## Finding the share of Nb replaced by Ta that gives Rb2KNb3O9 (P3m1) the wanted elastic constant C12

I want to find the share of Nb replaced by Ta at which Rb2KNb3O9 (P3m1) has an elastic constant C12 of 72 GPa, to within 2 GPa. The runs use r2SCAN in the unnamed plane-wave code. The calculations can be set up at 0, 33.3, 66.7 and 100 %, and at no other settings.

I start at 100 %, which gives 104 GPa.

The value from the first run, taken at an end of the range, was too high. The settings left to try all lie on the same side of it. Of these, 33.3 % is next, with a result of 81 GPa.

From the last two runs, a linear estimate gives 7 %. The closest setting available is 0 %, and it gives 72 GPa.

With this result inside the tolerance, the search is complete after three runs.